### Selecting from crystals that contain aluminium by formation energy

Aim: among 11 crystals that contain aluminium, find one with a formation energy of -0.717 eV/atom, within 0.100 eV/atom. Candidates are calculated one by one with SevenNet-l3i5 in SevenNet.

Candidates and their volume per atom from prior calculations:

| candidate | volume per atom (Å³) |
|---|---|
| ScTa2AlO8 (P2) | 11.16 |
| AlIn6N7 (C2/m) | 12.50 |
| AlGa3As3P (Pm) | 22.88 |
| YSc4Al2InN8 (Pm) | 11.48 |
| AlPd2Ge (C222) | 15.73 |
| AlGaInSb3 (P3m1) | 32.27 |
| ScAl2InO6 (P2_1/c) | 11.28 |
| LaYAl2O6 (I-42m) | 10.77 |
| Al3Pd2 (P-3m1) | 16.26 |
| Al2SiO5 (Pnma) | 10.70 |
| V3Al (Pm-3n) | 13.89 |

Earlier results for crystals that contain aluminium show that a larger volume per atom mostly goes with a higher formation energy. This guides the choice of the next candidate.

Starting with AlGaInSb3, the formation energy comes out as -0.125 eV/atom. The result is too high. The next candidate is Al3Pd2, with a smaller volume per atom of 16.26 Å³. It gives -0.784 eV/atom. The target was -0.717 eV/atom, and this crystal meets it. Search stopped after two runs.